Calculations with PBEsol, carried out in VASP, are used to find the biaxial strain in the (110) plane that brings the in-plane stress of Mg4VN4 (P-43m) to -6.45 GPa, within 0.60 GPa. The data cover the settings -2.4, -1.2, +1.2 and +2.4 % and no others.

The search begins at +2.4 %, with a result of 5.87 GPa. Given that more stretching needs more tensile stress, and that the present result is too high, the search continues with +1.2 %. The value there is 3.04 GPa. On a straight line through the previous two results the target falls at about -2.8 %. Running at -2.4 %, the nearest setting, gives -6.51 GPa. The search is complete after three runs, since the result lies within the tolerance.